Which biaxial strain in the (100) plane brings the density of Ga5In2As7 (Cm) to 5.19 g/cm³? We accept anything within 0.02 g/cm³. To find out, we run PET-MAD-S 1.6 in UPET 0.3.1. Nothing between the listed points is computed. The available settings are -2.4, -1.2, 0, +1.2 and +2.4 %.

Start with +1.2 %. The value comes out at 5.28 g/cm³.

Right now we are too high. From physics, stretching a crystal usually lowers its density. So the next run should use +2.4 %. That run gives 5.19 g/cm³. That result falls inside the tolerance. The search ends here, with two runs in total.